**Selecting from crystals that contain silver by elastic constant C44**

Given 10 crystals that contain silver, we look for one whose elastic constant C44 equals 22 GPa within 4 GPa, calculating candidates one by one with PET-OMat-S in UPET 0.3.1. From earlier calculations, the candidates have the following volume per atom:

```
candidate    structure  volume per atom (Å³)
AgMo3           P4/mmm                 16.47
Al3Ag           I4/mmm                 17.00
Al2CuAg2           R3m                 15.97
SrAg2As2        P4/nmm                 22.74
Cs4AgRhC4        P-3m1                 30.50
CuAg2O2           R-3m                 12.47
Cu3Ag2BrCl4        R3m                 22.84
AgPd2Sn2          P3m1                 20.14
Co2Ag           I4/mmm                 13.26
Ag5W3            Im-3m                 16.95
```

For crystals that contain silver, earlier results indicate that the elastic constant C44 is mostly lower where the volume per atom is larger. The choice of candidates follows this trend.

We begin with Cu3Ag2BrCl4 and obtain 8 GPa. The result falls short of the target. We therefore choose AgPd2Sn2, whose volume per atom is smaller (20.14 Å³), and obtain 23 GPa. The search therefore ends with this crystal.